Finding the biaxial strain in the (0001) plane at which BaTiO3 (R3m) reaches a target volume per atom

At which biaxial strain in the (0001) plane does the volume per atom of BaTiO3 (R3m) reach 13.18 Å³, within 0.05 Å³? This section answers the question with PBEsol calculations in VASP. Calculations are available only at 0, +1.5, +3 and +4.5 %.

The search starts at 0 %, where the result is 12.85 Å³.

So far the value is too low. It is known that stretching a crystal usually gives it more volume. The next run accordingly used +1.5 % and obtained 13.18 Å³.

The result is close enough to 13.18 Å³ to lie within the tolerance, so the search stops here.